The goal is a lattice parameter b of 3.8709 Å for InAgPBr (P2/m), with a tolerance of 0.0060 Å. We vary the pressure and calculate each case with PBEsol in the unnamed plane-wave code. Not every setting can be computed. The runs are limited to 0, 1.5, 3 and 6 GPa.

At 0 GPa, the starting point, the value comes out as 3.9128 Å. Here the result is too high. Since pressure usually shortens the lattice parameters, we can tell where to look rather than guess. The next run uses 3 GPa, and it yields 3.8379 Å.

The last two runs define a straight line. It meets the target at about 1.7 GPa, so we take the nearest setting, 1.5 GPa. The result is 3.8707 Å. This is within the tolerance of the target, so the search ends after three runs.

All runs mentioned above are shown in the table below. Their order follows the order of the work.

\begin{tabular}{lr}
\hline
pressure (GPa) & b (Å) \\
\hline
0 & 3.9128 \\
3 & 3.8379 \\
1.5 & 3.8707 \\
\hline
\end{tabular}